Which of 13 crystals of space group P3m1 that contain chlorine had a density of states near the Fermi level of 0.27 states/eV per atom, within 0.03 states/eV per atom? To find out, we calculated the density of states near the Fermi level of one candidate at a time, using PBEsol in VASP.

Before starting, we collected the known mean atomic mass of each candidate in a table.

```
candidate      mean atomic mass (u)
Hg2AsCl                       127.9
Cu2AsCl                        59.4
MgCoAsCl                       48.4
Zn2Hg2Sb2BrCl                 111.4
Cu2NCl                         44.1
Hg2PCl                        116.9
Co2NCl                         41.8
Mn2NCl                         39.8
Ni2PCl                         46.0
FeNiSbCl                       67.9
AgHgBrCl                      106.0
Fe2NCl                         40.3
Ni2NCl                         41.7
```

Our choice was guided by earlier results for crystals of space group P3m1 that contain chlorine. In those, a higher mean atomic mass had mostly come with a lower density of states near the Fermi level. The first candidate was AgHgBrCl, and its density of states near the Fermi level came out as 0.88 states/eV per atom. This was too high, so next we chose a crystal with a higher mean atomic mass: Hg2AsCl, whose mean atomic mass is 127.9 u. It gave 0.28 states/eV per atom. This was the crystal we had been looking for, so the search stopped here.